The question was at which pressure the mean nearest-neighbour distance of Au3PtSn2Bi2 (P3m1) reached 2.838 Å, within 0.001 Å. We answered it with PBE calculations in the unnamed code. Runs were possible only at 0, 0.5, 1 and 2 GPa.

The first run was at 0 GPa. It gave 2.843 Å.

Pressure usually brings the atoms closer together. The value so far was too high, so this fixed the side to search. We ran 1 GPa and obtained 2.833 Å.

A linear estimate put the target at about 0.50 GPa. The next run used 0.5 GPa, the nearest setting. Result: 2.838 Å.

The result was close enough to the target of 2.838 Å. The search ended after three runs.